Target: a volume per atom of 16.58 Å³ for CsLaMoO5 (P4/nmm), within 0.20 Å³. Setting: pressure. Method: PET-MAD-S 1.6 in UPET. Calculations are available only at 0, 3, 6 and 9 GPa.

We start at 9 GPa. This gives 15.84 Å³. The current result is too low. It is known that pressure lowers the volume per atom. The search therefore moves to 3 GPa, which gives 17.51 Å³. A linear estimate from the last two runs gives about 6.3 GPa. We run at 6 GPa, the closest setting, and obtain 16.56 Å³. It matches the target of 16.58 Å³ within the tolerance. No further runs are needed.